Suppose a density of states near the Fermi level of 0.8 states/eV per atom is required, within 0.1 states/eV per atom. Which of 10 films that contain lithium provides it? We calculate candidates one at a time, using the unnamed code with PBEsol.

The mean nearest-neighbour distance of each candidate is known from earlier calculations and is listed in the table below.

| candidate | crystal structure | film | mean nearest-neighbour distance (Å) |
|---|---|---|---|
| LiTiO2(11-20) | R-3m | 4.3 Å | 1.9240 |
| Li5Sc2(110) | – | 11 Å, Sc at the surface | 3.0227 |
| Li2AgAu2(0001) | – | 12 Å, Li at the surface | 2.6526 |
| LiNb2O5(010) | Pmmn | 18.2 Å | 1.9127 |
| Li4InAg2Bi(11-20) | R3m | 7.0 Å | 2.7007 |
| Li3Ga2Pd(010) | – | 9 Å, Pd at the surface | 2.5315 |
| SrCaLi4(10-10) | – | 11 Å, Sr at the surface | 3.1600 |
| LiLaFe2Si2(100) | – | 8 Å, Li at the surface | 2.3575 |
| LiIn2Ru(110) | Heusler | 6.8 Å | 2.7453 |
| LiPb(110) | – | 10 Å, Pb at the surface | 2.9751 |

Earlier results for films that contain lithium show that those with a larger mean nearest-neighbour distance mostly have a higher density of states near the Fermi level. This guides the choice of the next candidate. The first candidate is Li2AgAu2(0001), whose density of states near the Fermi level comes out as 0.4 states/eV per atom. Too low, then. Next is SrCaLi4(10-10), whose mean nearest-neighbour distance of 3.1600 Å is larger, and it yields 0.8 states/eV per atom. Here we have found the crystal in question, and no further run is needed.